At what biaxial strain in the (100) plane does CsTlP2S6 (Imm2) attain a minimum direct gap of 3.385 eV, to within 0.007 eV? Calculations with GLLB-SC in GPAW 26.7.0 are used to answer this. Structural relaxation was carried out beforehand with a different method, PBEsol. Calculations are available only at the following settings: -2.4, -1.2, 0, +1.2 and +2.4 %.

Starting at -1.2 %, one obtains 3.294 eV.

The result lies below the target. To establish which way to proceed, the calculation is repeated at +1.2 %, with the result 3.369 eV.

The previous step went the right way without going far enough. A run at +2.4 %, beyond it, yields 3.402 eV.

The adjacent settings +1.2 % and +2.4 % enclose the target of 3.385 eV between their results, and no further setting lies between them. Neither result is within the tolerance. The closest result is that of +1.2 %, 3.369 eV, and a straight line between the two reaches the target near +1.8 %.